Sought: which of 11 films with (010) faces has a net spin moment per atom of 0.564 μB, within 0.080 μB. The net spin moment per atom is calculated with PBE in GPAW 26.7.0, one candidate at a time. Values of density of states near the Fermi level from earlier calculations are given for each candidate in the table below.

```
candidate	crystal structure	film	DOS within 0.2 eV of the Fermi level (states/eV per atom)
MgCu2O3(010)	Pmmn	9.5 Å	0.4
FeNi(010)	P4/mmm	5.4 Å	1.2
ZrTiFe2H2(010)	Amm2	6.0 Å	0.6
VFeB2(010)	Amm2	9.0 Å	0.6
Fe3Sn2Sb4(010)	–	10 Å, Sn at the surface	0.9
Fe2Sb3As(010)	–	13 Å, As at the surface	0.6
Fe3Pd(010)	Cmmm	6.3 Å	0.9
FeCo(010)	P2_1/m	8.0 Å	0.9
VGeO4(010)	Cmmm	9.7 Å	0.3
Mn2WB4(010)	Immm	6.2 Å	0.4
NbMnP(010)	Pnma	7.2 Å	0.9
```

Earlier results for films with (010) faces show that those with a higher density of states near the Fermi level mostly have a larger net spin moment per atom. This was used to guide the choice. The search starts with VFeB2(010), for which a net spin moment per atom of 0.452 μB is obtained. To bring the result up, Fe3Sn2Sb4(010) is calculated next, with a higher density of states near the Fermi level of 0.9 states/eV per atom. It gives 0.533 μB. The crystal sought has been found.